## Finding the thickness of a film with (110) faces that gives WSiGe (I4mm) the wanted mean nearest-neighbour distance

Using Quantum ESPRESSO with PBE, I searched for the thickness of a film with (110) faces at which the mean nearest-neighbour distance of WSiGe (I4mm) comes to 2.539 Å, within 0.001 Å. The settings we could run are 4.6, 7, 9.3 and 11.6 Å. Nothing in between was computed.

Starting point 9.3 Å, result 2.560 Å.

The value is above the target, but one run says nothing about the slope. A second run at 4.6 Å gives 2.540 Å. That meets the target of 2.539 Å within the tolerance. The search is finished.